# Finding the strain along [0001] under uniaxial stress that gives GdGa3O6 (R3) the wanted density

For GdGa3O6 (R3), the density should come to 7.14 g/cm³, within 0.01 g/cm³, and the task is to find the strain along [0001] under uniaxial stress that does this. Calculations are made with r2SCAN in the unnamed plane-wave code. The setup allows runs at -2.4, -1.2, 0, +1.2 and +2.4 %, with no settings in between or beyond these.

First run: at 0 %, the value is 7.17 g/cm³. The value so far is too high. Since stretching a crystal usually lowers its density, the next run moves to +2.4 %, which gives 7.07 g/cm³. A straight line through the last two runs reaches the target at about +0.7 %. The nearest available setting is +1.2 %, which gives 7.12 g/cm³. The available settings do not allow a result within the tolerance of the target. The two neighbours 0 % and +1.2 % bracket the target of 7.14 g/cm³, but both miss it. The better of them is +1.2 %, with 7.12 g/cm³. Drawing a straight line between their results, the target is reached at about +0.7 %.